The task is to find, among 17 crystals that contain aluminium, a crystal with a formation energy of -1.577 eV/atom, give or take 0.060 eV/atom. We compute the candidates one by one with PBE in Quantum ESPRESSO 7.5.

For each candidate, the volume per atom is known from earlier calculations:

| candidate | volume per atom (Å³) |
|---|---|
| Al2GaSbAs2 (I-4m2) | 25.72 |
| AlFeBi2O6 (R3) | 12.28 |
| AlMo (R-3m) | 15.62 |
| Al4RhIr3 (Im-3m) | 13.68 |
| LuAl2 (cubic Laves) | 19.32 |
| AlIn6Sb7 (R3) | 35.47 |
| MgAl2O4 (spinel) | 9.77 |
| Al4SbAsP2 (R3m) | 23.63 |
| TiAl2Co (R-3m) | 14.57 |
| AlAuS2 (P6_3/mmc) | 19.89 |
| YSc2Al3N6 (C2/m) | 10.99 |
| Al2Cu (antifluorite) | 16.07 |
| Al4Sb3N (P-43m) | 23.53 |
| Al2CoPt (P4/mmm) | 13.21 |
| AlGaIn2Se6 (P-6m2) | 25.42 |
| Ti3AlC2 (P6_3/mmc) | 12.76 |
| YAl8Cu4 (I4/mmm) | 15.32 |

For crystals that contain aluminium, those with a larger volume per atom mostly have a higher formation energy. We use this to choose the next candidate.

1. We calculate AlMo first and get -0.011 eV/atom.
2. This is too high, so we pick a crystal with a smaller volume per atom: MgAl2O4, at 9.77 Å³. It gives -2.952 eV/atom.
3. A straight line through the last two results puts the target at a volume per atom of about 12.51 Å³. Of the remaining crystals, AlFeBi2O6 comes nearest (12.28 Å³). It gives -1.601 eV/atom.

This is the crystal we wanted. We stop here.